Among 12 crystals of two elements, we look for one whose minimum direct gap is 3.24 eV, give or take 0.20 eV, using PBE0 in VASP 6.6.1 to calculate one candidate after another. All geometries had first been relaxed with PBE, a different method from the one used here. The mean atomic masses of all candidates are known from the start:

<table>
<tr><th>candidate</th><th>mean atomic mass (u)</th></tr>
<tr><td>TiO2 (rutile)</td><td>27</td></tr>
<tr><td>Rb2O (R-3m)</td><td>62</td></tr>
<tr><td>CeO2 (fluorite)</td><td>57</td></tr>
<tr><td>HgTe (wurtzite)</td><td>164</td></tr>
<tr><td>In2S3 (R-3c)</td><td>65</td></tr>
<tr><td>WO3 (ReO3 type)</td><td>58</td></tr>
<tr><td>AlF3 (R-3c)</td><td>21</td></tr>
<tr><td>MgO (Pm-3n)</td><td>20</td></tr>
<tr><td>InSb (wurtzite)</td><td>118</td></tr>
<tr><td>WN2 (P6_3/mmc)</td><td>71</td></tr>
<tr><td>SiC (wurtzite)</td><td>20</td></tr>
<tr><td>TiO2 (P3_221)</td><td>27</td></tr>
</table>

The search is guided by earlier results for crystals of two elements, in which a higher mean atomic mass usually came with a smaller minimum direct gap. Calculated first, HgTe yields a minimum direct gap of 0.60 eV. Since the result is too low, the search turns to InSb, whose mean atomic mass is lower at 118 u. Its result is 0.66 eV. The value falls short, which calls for a lower mean atomic mass. Next comes WN2, with 71 u, and it yields 2.85 eV. A straight line through the last two results puts the target at a mean atomic mass of about 63 u. Of the crystals left, Rb2O comes nearest, at 62 u, and gives 2.15 eV. The result for Rb2O moved away from the target, against the rule of thumb, so mean atomic mass is not all that counts. The search continues. Since the result is too low, the search turns to CeO2, whose mean atomic mass is lower at 57 u. Its result is 4.36 eV. Since the result is too high, the search turns to WO3, whose mean atomic mass is higher at 58 u. Its result is 3.18 eV. This is the crystal the search was looking for, found after six runs.